The task is to find which of 15 crystals that contain tin has a volume per atom of 20.8 Å³, within 0.4 Å³. The volume per atom is calculated for one candidate at a time with PET-OMAD-S in UPET 0.3.1.

The following table gives the known mean atomic mass of each candidate.

```json
[
  {"candidate": "SiSn6C5", "structure": "Cm", "mean atomic mass (u)": 67},
  {"candidate": "SrSn3Te4", "structure": "Pm-3m", "mean atomic mass (u)": 119},
  {"candidate": "Mg2GeSnP4", "structure": "I-4", "mean atomic mass (u)": 45},
  {"candidate": "Si3Ge2SnC2", "structure": "P3m1", "mean atomic mass (u)": 47},
  {"candidate": "Cd3SnTe4", "structure": "Imma", "mean atomic mass (u)": 121},
  {"candidate": "Si2Sn", "structure": "P6/mmm", "mean atomic mass (u)": 58},
  {"candidate": "Hg6Sn2TeSe7", "structure": "Pm", "mean atomic mass (u)": 133},
  {"candidate": "Nb3Sn", "structure": "P6_3/mmc", "mean atomic mass (u)": 99},
  {"candidate": "Si4GeSn3", "structure": "Pm", "mean atomic mass (u)": 68},
  {"candidate": "Ge3Sn4C", "structure": "Pm", "mean atomic mass (u)": 88},
  {"candidate": "Ti2SnO6", "structure": "C222", "mean atomic mass (u)": 34},
  {"candidate": "LaCu2Sn2", "structure": "P4/nmm", "mean atomic mass (u)": 101},
  {"candidate": "La4AlAgSn2", "structure": "C2/m", "mean atomic mass (u)": 116},
  {"candidate": "Be3Sn", "structure": "P-6m2", "mean atomic mass (u)": 36},
  {"candidate": "Si5Ge6Sn", "structure": "Pm", "mean atomic mass (u)": 58}
]
```

Earlier results for crystals that contain tin show that those with a higher mean atomic mass mostly have a larger volume per atom. This guides which candidate to try next.

1. The first candidate is Mg2GeSnP4, and its volume per atom comes out as 23.4 Å³.
2. Too high, so we choose a lower mean atomic mass. The next candidate is Ti2SnO6 (34 u), which gives 20.8 Å³.

We have found a match in Ti2SnO6, at 20.8 Å³, after two runs.